**Searching crystals of three elements for a target estimated Vickers hardness**

The question here is which of 15 crystals of three elements has an estimated Vickers hardness of 16.7 GPa, within 0.6 GPa, with the estimated Vickers hardness calculated for one candidate at a time at the SevenNet-0 level in SevenNet 0.13.0. The bulk modulus of each candidate is known from earlier calculations and is listed in the following table.

```json
[
  {"candidate": "Al5AsP4", "structure": "I-4m2", "bulk modulus (GPa)": 84},
  {"candidate": "Ga2AsP", "structure": "P-4m2", "bulk modulus (GPa)": 68},
  {"candidate": "Si7SnC8", "structure": "P3m1", "bulk modulus (GPa)": 192},
  {"candidate": "GaIn3P4", "structure": "P-43m", "bulk modulus (GPa)": 59},
  {"candidate": "In3SbAs2", "structure": "P3m1", "bulk modulus (GPa)": 39},
  {"candidate": "Al5As4P", "structure": "I-4", "bulk modulus (GPa)": 75},
  {"candidate": "Si5SnC6", "structure": "C2", "bulk modulus (GPa)": 202},
  {"candidate": "Ga7As2P5", "structure": "R3m", "bulk modulus (GPa)": 69},
  {"candidate": "Si5SnC6", "structure": "P3m1", "bulk modulus (GPa)": 186},
  {"candidate": "Al8SbP7", "structure": "Cm", "bulk modulus (GPa)": 82},
  {"candidate": "Al4As3P", "structure": "Amm2", "bulk modulus (GPa)": 77},
  {"candidate": "GaAlAs2", "structure": "R3m", "bulk modulus (GPa)": 63},
  {"candidate": "In5Sb3P2", "structure": "I-4m2", "bulk modulus (GPa)": 40},
  {"candidate": "Si3GeSn6", "structure": "Cm", "bulk modulus (GPa)": 50},
  {"candidate": "Ga4Sb3P", "structure": "P-43m", "bulk modulus (GPa)": 45}
]
```

Since earlier results for crystals of three elements show that those with a higher bulk modulus mostly have a higher estimated Vickers hardness, the bulk modulus of each candidate offered a guide to where its estimated Vickers hardness would lie. The first calculation, for GaIn3P4, returns 4.2 GPa. Since the target is undershot, the next candidate is Si5SnC6 (P3m1), whose bulk modulus is higher at 186 GPa, and it returns 15.5 GPa. A straight line through the last two results puts the target at a bulk modulus of about 199 GPa. Of the remaining candidates, Si5SnC6 (C2) comes nearest with 202 GPa, and it gives 16.7 GPa. This value matches the target of 16.7 GPa within the tolerance, so this crystal is the one sought.